## Strain along [100] under uniaxial stress needed to reach a target band gap in CsPbIBr2 (Amm2)

Using PBE in CP2K 2026.2, we determine at which strain along [100] under uniaxial stress the band gap of CsPbIBr2 (Amm2) comes to 1.505 eV, within 0.010 eV. All structures were first relaxed with PBEsol. Only then were the listed properties calculated, with a different method. Calculations are available only at the following settings: -1.5, 0, +1.5 and +3 %.

We begin at -1.5 %, where the calculation gives 1.715 eV. The search began at one boundary of the settings, where the value proved too high. Moving to the only side left, it tries +1.5 % and finds 1.548 eV. The direction was right but the step too short. A run further on, at +3 %, gives 1.503 eV. That result is close enough to the target of 1.505 eV, and no further runs are needed.